Which of 9 crystals of two elements has a formation energy of −1.29 eV/atom, within 0.10 eV/atom? We calculate the formation energy for one candidate at a time, with SCAN+rVV10 in VASP.

Here are the candidates with their known mean atomic mass:

```
candidate   structure  mean atomic mass (u)
HfO2           Pca2_1                  70.2
NiRh2            Immm                  88.2
Ti3Ag        P6_3/mmc                  62.9
SnF3            Fm-3m                  43.9
AgO          P4_2/mmc                  61.9
CuAg             R-3m                  85.7
LiO          P4_2/mmc                  11.5
MnCu3      Cu3Au type                  61.4
CoSi2        fluorite                  38.4
```

Earlier results show a rule for crystals of two elements: if the mean atomic mass is higher, the formation energy is mostly higher too. The choice follows this rule.

The calculation for Ti3Ag, the first candidate, gives 0.05 eV/atom. The result is above the target, so we move to a lower mean atomic mass. The crystal CoSi2, at 38.4 u, gives −0.43 eV/atom. Since the value is too high, the next candidate has a lower mean atomic mass: LiO with 11.5 u, giving −1.30 eV/atom. So this is the crystal we wanted, found after three runs.